Which of 12 crystals that contain sulfur has a maximum zone-centre phonon frequency without LO shift of 368.9 cm⁻¹, within 5.0 cm⁻¹? To answer this, we calculate the maximum zone-centre phonon frequency without LO shift of one candidate after another with rev-vdW-DF2 in CP2K. Earlier work has established the volume per atom of all candidates. The values are as follows.

| candidate | structure | volume per atom (Å³) |
|---|---|---|
| Pt2SnS6 | P-3m1 | 19.8 |
| ZrSeS | P3m1 | 24.0 |
| WS2 | P6_3/mmc | 18.0 |
| Ti2SnS6 | P-3m1 | 20.3 |
| HfSnSe2S2 | Pm | 24.8 |
| MoSnS4 | P-6m2 | 20.3 |
| SnS2 | CdI2 type | 23.2 |
| WSeS | P-6m2 | 19.4 |
| TaPtSnS6 | P3m1 | 20.4 |
| LiGaS2 | I-42d | 20.2 |
| LiInSeS | I2_12_12_1 | 24.7 |
| WS2 | P6_3mc | 17.8 |

For crystals that contain sulfur, earlier results indicate that the maximum zone-centre phonon frequency without LO shift is mostly lower where the volume per atom is larger. The choice of candidate is guided accordingly. Starting with TaPtSnS6, we obtain 361.5 cm⁻¹. The value lies below the target, which points to a crystal with a smaller volume per atom. For LiGaS2, with 20.2 Å³, the result is 393.5 cm⁻¹. Since the value is too high, the next candidate should have a larger volume per atom. We choose Ti2SnS6 (20.3 Å³), which gives 368.7 cm⁻¹. The value is within the tolerance of the target, and this crystal is the one sought.